At which strain along [001] under uniaxial stress does the volume per atom of WMoC (Pca2_1) reach 12.643 Å³, within 0.006 Å³? Calculations with MACE-MPA-0 in MACE 0.3.16 can answer this. Runs were possible at a fixed set of settings only. These were -1.6, -0.8, 0, +0.8 and +1.6 %.

A first calculation at 0 % gives 12.574 Å³. The search tries +0.8 % next and gets 12.606 Å³. The reason for this choice is simple. The value was too low, and stretching a crystal usually gives it more volume.

Fitting a straight line to the last two runs gives about +1.73 %. So the next run is at +1.6 %. It gives 12.639 Å³. This is close enough to the target of 12.643 Å³. The search stops after three runs.